How the pressure controls the band gap of Zr3HfS8 (P-4m2)

We want to know the pressure for which the band gap of Zr3HfS8 (P-4m2) comes to 1.724 eV within 0.010 eV. Calculations with HSE06@PBE, carried out in GPAW 26.7.0, will tell us. All calculations start from structures that were relaxed with PBEsol in a previous step. Keep in mind that runs are available only at 0, 1.5, 3 and 6 GPa, so the answer has to be one of these values.

As a starting point we take 0 GPa, and the result is 1.788 eV. Since the first run already sat at an end of the range and came out too high, the search can only move the other way. 3 GPa gives 1.662 eV. A linear estimate from the last two runs puts the target at roughly 1.5 GPa. The nearest setting available is 1.5 GPa, which gives 1.722 eV. The result is within the accepted tolerance, so we can stop.